**Finding the thickness of a film with (001) faces that gives SrF2 (Pnma) a chosen electron affinity**

The question is this. At which thickness of a film with (001) faces does the electron affinity of SrF2 (Pnma) reach 1.01 eV, within 0.01 eV? We answer it with calculations using PBEsol in VASP. Runs can only be made at 3.7, 7.4, 11.1 and 14.8 Å.

Our first run is at 11.1 Å. It yields 1.03 eV.

The result is too high, but one point alone does not show the direction. A second run at 14.8 Å gives 1.01 eV.

That is close enough to 1.01 eV, and we can stop here.